A search for a target band gap of As4Se3S3 (Cm) by adjusting the biaxial strain in the (100) plane

The aim is to find the biaxial strain in the (100) plane at which the band gap of As4Se3S3 (Cm) reaches 0.684 eV, within 0.003 eV. Calculations with LDA in SIESTA 5.4.2 are used to answer this. All structures used here had first been relaxed with PBE+D3(BJ). The choice is limited to -2.25, -1.5, -0.75 and 0 %, because runs were possible only at these settings.

The first run, at 0 %, gives 0.693 eV.
With the first run at the limit of the range and its value too high, only the settings on the far side were left to try. -0.75 % came next and gave 0.686 eV.
This meets the target within the tolerance, which ended the search.